Target: a minimum optical phonon frequency of 87 cm⁻¹, within 3 cm⁻¹. Candidates: 14 crystals of the Cu3Au type that contain indium. Method: r2SCAN in VASP, one candidate per run.

From earlier calculations, the volume per atom is known for each candidate. The values are:

\begin{tabular}{lr}
\hline
candidate & volume per atom (Å³) \\
\hline
InIr3 & 15.537 \\
MgIn3 & 24.185 \\
SrIn3 & 28.194 \\
LaIn3 & 27.098 \\
InAu3 & 18.428 \\
InCd3 & 22.676 \\
YIn3 & 24.607 \\
CaIn3 & 25.791 \\
InCu3 & 13.863 \\
LuIn3 & 23.767 \\
AlIn3 & 24.100 \\
BaIn3 & 31.161 \\
InPd3 & 16.061 \\
InAg3 & 18.398 \\
\hline
\end{tabular}

The choice of the next candidate follows a trend from earlier results for crystals of the Cu3Au type that contain indium: where the volume per atom is larger, the minimum optical phonon frequency is mostly lower.

Run 1: InCd3, with a minimum optical phonon frequency of 56 cm⁻¹. Too low. A crystal with a smaller volume per atom is chosen, InPd3 (16.061 Å³), and gives 120 cm⁻¹. By a linear estimate, the target corresponds to a volume per atom of about 19.472 Å³. Among the remaining crystals, InAu3 at 18.428 Å³ is closest. It gives 45 cm⁻¹. The last two results define a straight line that reaches the target at a volume per atom of about 17.102 Å³. The next candidate, InAg3 (18.398 Å³), gives 90 cm⁻¹. The target is met by InAg3, at 90 cm⁻¹, after four runs.